**Biaxial strain in the (001) plane required for a target density of Zn3HgS4 (P-4m2)**

Calculations with Stillinger-Weber in LAMMPS 22 Jul 2025 determine the biaxial strain in the (001) plane at which the density of Zn3HgS4 (P-4m2) comes to 5.08 g/cm³, within 0.01 g/cm³. The choice of setting is restricted to -2.4, -1.2, 0, +1.2 and +2.4 %.

First run: 0 %, with 5.18 g/cm³. With the value too high and given that stretching a crystal usually lowers its density, the next run uses +2.4 %. It gives 5.09 g/cm³. The target 5.08 g/cm³ is met within the tolerance, which ends the search after two runs.